### RbAu (CsCl type): setting the volume per atom by biaxial strain in the (001) plane

Target: a volume per atom of 31.2 Å³ for RbAu (CsCl type), within 0.1 Å³. The setting varied is biaxial strain in the (001) plane, and each run uses PBEsol in VASP. Calculations are restricted to -4.5, -3, -1.5 and 0 %, with no values in between.

At -1.5 %, the first result is 32.1 Å³. Because stretching a crystal usually gives it more volume, a value that is too high points towards -4.5 %. That setting yields 31.2 Å³. This is within the tolerance, so the search ends.